For InSb (zinc blende), I searched for the share of Sb replaced by P that gives a density of 5.60 g/cm³ within 0.04 g/cm³, using calculations with revPBE+D3(BJ) in SIESTA 5.4.2. Only 0, 25, 50, 75 and 100 % could be used as settings in my runs.

The first calculation was at 100 %, and the result was 4.73 g/cm³. The starting setting was already at the limit of the range, and the value was too low, so only one direction was left to search. The run with 50 % gave 5.29 g/cm³. Using the last two runs for a linear estimate, I expected the target at roughly 22 %. At 25 %, the closest setting I had, the result was 5.48 g/cm³. From a linear estimate based on the last two runs, the target should be at about 9 %. I ran the closest available setting, 0 %, and got 5.62 g/cm³. That is close enough to the target of 5.60 g/cm³, and the search ended after four runs.